Question: at what biaxial strain in the (001) plane is the minimum optical phonon frequency of P3N5 (Imm2) equal to 267.3 cm⁻¹, within 0.9 cm⁻¹? Method: LDA calculations with VASP. The choice is limited to -3.6, -2.4, -1.2 and 0 %, the only settings at which runs can be made.

Start with 0 %: the result is 261.3 cm⁻¹. The first result, taken at an end of the range, was too low. That leaves settings on one side only, so we go on with -2.4 %, which yields 273.5 cm⁻¹. Draw a straight line through the last two results: it hits the target near -1.2 %. The nearest setting we can use is -1.2 %, and it gives 267.6 cm⁻¹. This meets the target within the tolerance, and the search ends.